# Adjustment of biaxial strain in the (001) plane to reach a specified band gap for Al4As3P (Pmm2)

For Al4As3P (Pmm2), the biaxial strain in the (001) plane yielding a band gap of 1.98 eV to within 0.01 eV is sought. r2SCANh calculations with VASP are used for this purpose. The crystal structures had been relaxed beforehand with PBEsol. Runs could be performed at -2.4, -1.6, -0.8 and 0 % only.

At 0 %, a value of 2.13 eV is obtained. The value from the first run at an extreme setting was found to be too high, which left settings on one side only. -1.6 % was taken next and gave 1.98 eV. The target of 1.98 eV is thus met within the tolerance, and no further runs were required.